**Tuning the mean nearest-neighbour distance of MgTa2O6 (P4_2/mnm) by thickness of a film with (001) faces**

For MgTa2O6 (P4_2/mnm), the thickness of a film with (001) faces is sought that gives a mean nearest-neighbour distance of 1.864 Å to within 0.004 Å. Each setting is evaluated with PET-OMAD-S in UPET. Runs can be carried out at 4.6, 9.2, 13.8 and 18.4 Å, and at no other settings.

The search begins at 13.8 Å, where the result is 1.926 Å. Because the value exceeds the target and one run gives no direction, the next calculation is made at 18.4 Å, with the result 1.939 Å. The previous step was in the wrong direction. A run on the opposite side, at 9.2 Å, yields 1.887 Å. The last step moved in the right direction but not far enough. A run further on, at 4.6 Å, gives 1.866 Å. Since the target of 1.864 Å is met within the tolerance, the search stops here.